# Searching crystals that contain silver for a target minimum direct gap

Which of 11 crystals that contain silver has a minimum direct gap of 2.679 eV, within 0.080 eV? To find out, we calculate the minimum direct gap with HSE06@PBE in GPAW for one candidate after another. The crystal structures were relaxed beforehand with a different method, PBE. For all candidates the mean atomic mass is already known. It is listed here.

```
candidate     structure  mean atomic mass (u)
Na7AgB4O10           P1                    21
Ag3SI                R3                    97
LiAgBrCl           P3m1                    58
LaAgTe2            R-3m                   125
InAgAsCl     I2_12_12_1                    83
RbAg3O2           P-3m1                    74
HfAg2WS6             R3                    77
BaAg2SnS4          I222                    75
YAgSe2             P3m1                    89
AgCl        zinc blende                    72
CaAg2O2            C2/c                    58
```

Among crystals that contain silver, a higher mean atomic mass has mostly gone with a smaller minimum direct gap in earlier results. We use this to pick the next candidate.

The first candidate is Ag3SI, whose minimum direct gap comes out at 1.713 eV. Too low. Moving to a lower mean atomic mass, the search takes AgCl, at 72 u, which returns 2.734 eV. The search therefore ends with this crystal.